Calculations with PBE in the unnamed plane-wave code were used to find at which share of Cd replaced by Mg the lattice parameter a of ZnCdO2 (P-4m2) came to 3.39 Å, within 0.01 Å. Only 0, 33.3, 66.7 and 100 % were available as settings for the runs.

The first run, at 100 %, gave 3.28 Å. Because the first run had already used an extreme setting and its value was too low, the search could only move in one direction. The next run used 33.3 %, which gave 3.39 Å. That value was close enough to 3.39 Å, and the search stopped there, having taken two runs.